Using r2SCAN in the unnamed plane-wave code, I calculate the elastic constant C12 of 12 crystals that contain scandium one at a time until one reaches 63.50 GPa within 4.00 GPa.

The formation energy of each candidate is known from earlier calculations and is listed below.

| candidate | formation energy (eV/atom) |
|---|---|
| ScAlBi2O6 (P-6m2) | -2.250 |
| ScAl2InN4 (P4/mmm) | -1.002 |
| YSc4N5 (I4/m) | -2.106 |
| Sc2InN3 (P-3m1) | -1.413 |
| Y2ScInN4 (R-3m) | -1.487 |
| ScGa3O6 (R3) | -2.486 |
| Y2Sc5GaN8 (P4/mmm) | -1.791 |
| Y3Sc2InAs6 (P3m1) | -1.426 |
| Y2Sc5InN8 (P4/mmm) | -1.781 |
| ScGaO3 (R-3c) | -2.836 |
| Y2Sc5AlN8 (P4/mmm) | -1.912 |
| Sc3GaN4 (P4/mmm) | -1.647 |

Earlier results for crystals that contain scandium show that those with a higher formation energy mostly have a smaller value of elastic constant C12. I use this to choose the next candidate.

First I calculate ScGa3O6 and get 180.65 GPa.

Above the target. A crystal with a higher formation energy comes next, ScAl2InN4 with -1.002 eV/atom, giving 54.02 GPa.

Below the target. A crystal with a lower formation energy comes next, Y3Sc2InAs6 with -1.426 eV/atom, giving 46.20 GPa.

The rule of thumb fails for Y3Sc2InAs6: its result is further from the target. So the formation energy does not settle it, and I keep searching. Since the value is too low, Sc3GaN4 is chosen next for its lower formation energy of -1.647 eV/atom. It yields 65.79 GPa.

This crystal meets the target, and I end the search.